# TaSi2 (P6_422): finding the strain along [1-100] under uniaxial stress that gives the wanted density

Target: a density of 9.000 g/cm³ for TaSi2 (P6_422), within 0.020 g/cm³. To get there, the strain along [1-100] under uniaxial stress is changed and each run is calculated in VASP with r2SCAN. Calculations are limited to -3, -1.5, 0, +1.5 and +3 %.

First run at 0 %: 9.094 g/cm³. So far the value is too high. Known from physics: stretching a crystal usually lowers its density. Next run uses +3 % and gives 8.910 g/cm³.

Drawing a straight line through the two latest results points to roughly +1.5 %. At +1.5 %, the nearest setting, the value is 9.001 g/cm³. Close enough to 9.000 g/cm³. Stopped after three runs.

Each run from the steps above appears here in sequence.

```
strain (%)	density (g/cm³)
0	9.094
3	8.910
1.5	9.001
```